# The biaxial strain in the (001) plane that brings Zr2NbN3 (Immm) to a chosen mean nearest-neighbour distance

Which biaxial strain in the (001) plane puts the mean nearest-neighbour distance of Zr2NbN3 (Immm) at 2.2359 Å, allowing 0.0020 Å either way? Runs with PBE in Quantum ESPRESSO provide the answer. Runs were possible at a fixed set of values, namely -1.2, 0, +1.2 and +2.4 %.

A first run at +2.4 % returns 2.2707 Å.

The result is too high. Basic physics says that stretching a crystal usually moves its atoms apart. This makes 0 % the sensible next setting. It returns 2.2550 Å.

The change went the right way without arriving. So the next run moves on to -1.2 %. It returns 2.2369 Å.

It lies within the tolerance of the target. No further run is needed.